For Ta2O5 (Cmmm), we look for the biaxial strain in the (010) plane that gives a mean nearest-neighbour distance of 1.930 Å within 0.001 Å. Each run is a calculation with PET-MAD-S 1.6 in UPET 0.3.1. Each run must use one of the following settings: -1.5, -1, -0.5 and 0 %.

We begin at 0 % and obtain 1.934 Å. The value obtained so far is too high. Since stretching a crystal usually moves its atoms apart, the next run uses −0.5 %, which gives 1.930 Å. With this value the target of 1.930 Å is met within the tolerance, and the search is finished.